We look for the biaxial strain in the (010) plane that gives TaW6 (Fmmm) an in-plane stress of 6.1 GPa, to within 1.0 GPa, using GFN1-xTB in tblite. The only settings we can calculate are -2, -1, +1 and +2 %.

Starting point +2 %. Result: 10.1 GPa. The value so far is too high. Since more stretching needs more tensile stress, the next run moves to -1 %, which gives -6.8 GPa. From the last two runs a straight line gives roughly +1.3 %. We take +1 % as the nearest setting. Result: 5.6 GPa. The result falls within the tolerance, and the search ends.